# Crystals that contain aluminium: picking a crystal by its degree of spin polarisation near the Fermi level

The search covers 11 crystals that contain aluminium. The goal is a degree of spin polarisation near the Fermi level of 93.78 % within 4.00 %, calculated for each candidate in turn with PBEsol in FLEUR MaX-R8.1. All calculations use geometries relaxed beforehand with r2SCAN. For each candidate you already know the mean atomic mass, as listed here.

```
candidate      structure  mean atomic mass (u)
Al4CoPtIr2          Cmmm                  93.3
Al2FeCo4W           R-3m                  66.2
LaTiAl2O6          P-3m1                  33.7
Al2CoNi          Heusler                  42.9
CrAl2FeCo4          R-3m                  49.7
AlCoCu      half-Heusler                  49.8
Al4CoPtRh2          Cmmm                  71.0
TiAlAg2           P4/mmm                  72.6
AlFeCo2          Heusler                  50.2
Al4Co2Ni              Cm                  40.6
AlFe6Si             R-3m                  48.8
```

Past results for crystals that contain aluminium guide the search. In these crystals a higher mean atomic mass mostly means a lower degree of spin polarisation near the Fermi level.

Al2FeCo4W comes first, with a degree of spin polarisation near the Fermi level of 16.34 %. The result lies below the target. You move to a lower mean atomic mass and pick Al4Co2Ni (40.6 u), which yields 20.27 %. Too low, so you choose LaTiAl2O6, whose mean atomic mass is lower at 33.7 u. The calculation gives 93.48 %. The value is close enough to 93.78 %, so this crystal is the answer.